The target is a volume per atom of 9.246 Å³ for MgAl2O4 (spinel), within 0.010 Å³. We calculate with LDA in CP2K 2026.2 to locate the strain along [111] under uniaxial stress that gives it. Runs are available at -1.2, 0, +1.2 and +2.4 % and at no other setting.

At 0 %, the first calculation yields 9.277 Å³.

The value so far is too high. Since stretching a crystal usually gives it more volume, the search moves to -1.2 %, which gives 9.208 Å³. No available setting meets the tolerance. The neighbouring settings -1.2 % and 0 % bracket the target of 9.246 Å³, yet both miss it. Of the two, 0 % comes closest at 9.277 Å³. Linear interpolation places the target at about -0.5 %.